# Screening of crystals of space group Imm2 by formation energy

To find a formation energy of -0.274 eV/atom within 0.020 eV/atom among 11 crystals of space group Imm2, the candidates are calculated one by one with LDA in VASP 6.6.1. Earlier calculations give the mean nearest-neighbour distance of each candidate, listed in the following table.

```
candidate    mean nearest-neighbour distance (Å)
MgZn2Te3                                    2.63
GeBi2Te2Se2                                 2.77
Ti3MoN2                                     2.00
Al2GaSb2As                                  2.51
Cr3MoN2                                     1.93
In3SbAsP                                    2.62
Hg4PbSe5                                    2.66
GaIn2P3                                     2.40
Ga2InP3                                     2.36
Al4GaP5                                     2.35
In3AsP2                                     2.54
```

Within crystals of space group Imm2, earlier results link a larger mean nearest-neighbour distance to a higher formation energy in most cases. The candidates are chosen accordingly.

The first candidate is Al2GaSb2As, with a formation energy of -0.197 eV/atom. Too high a value calls for a smaller mean nearest-neighbour distance, so GaIn2P3 (2.40 Å) follows. It gives -0.271 eV/atom. This crystal fulfils the condition, which concludes the search.